A shear modulus of 15.22 GPa, within 3.00 GPa, is sought among 9 crystals of space group P-43m. Candidates are calculated one after another with PBEsol in VASP.

The following table shows the volume per atom for each candidate, taken from earlier calculations.

```
candidate    volume per atom (Å³)
Hg4Te3Se                   33.174
Zn4SeO3                    14.028
Mg4AgPd3Sb4                20.994
Tl4SnS4                    28.545
Hf3TiNi4Sn4                17.973
Cd3HgSe4                   28.424
Rb4ZrSe4                   36.882
V4Co4SiGe3                 13.304
YSc3Pt4Sb4                 21.533
```

In crystals of space group P-43m, the volume per atom and the shear modulus mostly move in opposite directions, as earlier results show. Those with a larger volume per atom thus tend to have a lower shear modulus. This guided the search.

The search starts with Hf3TiNi4Sn4. The result is 81.28 GPa. This is too high. A crystal with a larger volume per atom is next. This is Rb4ZrSe4, with a volume per atom of 36.882 Å³. It gives 7.50 GPa. From the last two results, a linear estimate gives a volume per atom of about 34.903 Å³. The next candidate is Hg4Te3Se, with 33.174 Å³. It gives 13.61 GPa. This crystal is the one sought. The search needed three runs in total.